### Ionisation energy across single layers: looking for a match

Using PBEsol+D3(BJ) in GPAW, I compute the ionisation energy of one candidate after another among 12 single layers until one is at 5.0 eV to within 0.1 eV. Earlier calculations give the following band gaps for the candidates:

```
candidate	band gap (eV)
GaSe	2.3
BAs	0.7
GaS	2.7
Ga2NCl	2.3
CdI2	2.4
In2NCl	1.2
BeCl2	5.8
BP	0.9
CdCl2	4.0
BiSbTeSe2	0.9
Al2NCl	2.4
BN	4.7
```

Earlier results for single layers show that those with a larger band gap mostly have a higher ionisation energy. I use this to choose the next candidate. The first candidate is In2NCl, and its ionisation energy comes out as 5.6 eV. The result is above the target, so I picked BAs, with a smaller band gap of 0.7 eV. Result: 5.0 eV. Good enough: this crystal meets the target, and it took two runs.